### Going through crystals that contain niobium to match a maximum zone-centre phonon frequency without LO shift

Which of 16 crystals that contain niobium has a maximum zone-centre phonon frequency without LO shift of 859.7 cm⁻¹, within 20.0 cm⁻¹? To find out, we run MACE-MPA-0 calculations in MACE 0.3.16, one candidate per run. So we start from what earlier calculations give for the mean nearest-neighbour distance of each candidate:

```
candidate           mean nearest-neighbour distance (Å)
TaNbWC3 (P3m1)                                     2.21
Zr2HfNbN4 (R3m)                                    2.26
NbWC (P4/nmm)                                      2.13
MgNb2O6 (C2/m)                                     1.90
NbVC (P3m1)                                        2.09
NbGeC2 (P3m1)                                      2.02
TiNb3O8 (C2/m)                                     2.02
NbVGa6 (C2/m)                                      2.64
ZrTi2NbSi8 (Pmm2)                                  2.53
ZrNb2CN2 (P-3m1)                                   2.25
TaNbAl4 (Imma)                                     2.73
Nb12AlAgPt2 (P2/m)                                 2.65
NbWO5 (I4mm)                                       1.92
NaNb2BiO6 (P4mm)                                   2.11
TaNbB2O8 (I-4m2)                                   1.58
TaNbGa2Fe4 (R-3m)                                  2.58
```

We can lean on earlier results here. For crystals that contain niobium, a larger mean nearest-neighbour distance mostly comes with a lower maximum zone-centre phonon frequency without LO shift.

1. The search opens with Zr2HfNbN4, with a maximum zone-centre phonon frequency without LO shift of 483.1 cm⁻¹.
2. This undershoots. The search turns to TaNbB2O8, whose mean nearest-neighbour distance is smaller at 1.58 Å. The result is 940.2 cm⁻¹.
3. The value is too high. A crystal with a larger mean nearest-neighbour distance is taken next, MgNb2O6 (1.90 Å), and gives 856.1 cm⁻¹.

So this is the crystal we were looking for.